# Which strain along [001] under uniaxial stress gives Zn3CdHgTe5 (Cm) the volume per atom I want

The question here is which strain along [001] under uniaxial stress gives Zn3CdHgTe5 (Cm) a volume per atom of 30.56 Å³, within 0.01 Å³. I calculated it with PBEsol in VASP. I have 0, +1, +2 and +3 % to choose from when setting up runs, and nothing in between.

First run: 0 %, result 30.35 Å³. The result so far is too low. Since stretching a crystal usually gives it more volume, I moved to +1 %, which gives 30.42 Å³. The linear estimate from the last two points is about +3.0 %. I ran the closest available setting, +3 %, and got 30.57 Å³. That is close enough to 30.56 Å³, so I ended the search here.